Target formation energy in crystals of four elements

We search 8 crystals of four elements for a formation energy of -1.9504 eV/atom, within 0.0800 eV/atom. One candidate is calculated at a time, with PBEsol in VASP. Candidates and their known mean atomic mass:

| candidate | structure | mean atomic mass (u) |
|---|---|---|
| Al2Ga2InAs5 | R3m | 68 |
| Sr3ZrTi2O9 | P-3m1 | 40 |
| Ga4SbAs2P | Pc | 73 |
| TiAlNiIr | P4mm | 81 |
| Y2Cu3BiO6 | C2/m | 56 |
| CoCuAgSn | R3m | 87 |
| Sc2V2NiCu | P4/mmm | 52 |
| Al3GaInP5 | Imm2 | 42 |

Earlier results for crystals of four elements show that those with a higher mean atomic mass mostly have a higher formation energy. This guides the choice.

The search begins with Sr3ZrTi2O9, which gives -3.3064 eV/atom.

This falls short. The next candidate, Y2Cu3BiO6, has a higher mean atomic mass of 56 u. Its result is -1.9347 eV/atom.

This crystal meets the target of -1.9504 eV/atom. The search ends here.